## Tuning the maximum zone-centre phonon frequency without LO shift of LaH2 (fluorite) by varying the biaxial strain in the (001) plane

Here it is shown how the biaxial strain in the (001) plane can be found at which the maximum zone-centre phonon frequency without LO shift of LaH2 (fluorite) equals 948 cm⁻¹ to within 1 cm⁻¹. Each run is a calculation with PBEsol in the unnamed code. Calculations can be run only at the following settings: 0, +1, +2 and +3 %.

A value of 956 cm⁻¹ is found in the first run, which is made at +1 %.

Here the result lies too high. To find out which way to go, a second run is needed, and it is made at +3 %. A value of 938 cm⁻¹ is obtained.

If a straight line is drawn through the last two results, the target is reached at about +1.9 %. The run is made at the nearest available setting, +2 %, and gives 948 cm⁻¹.

The required accuracy has been reached, and the search is finished with three runs.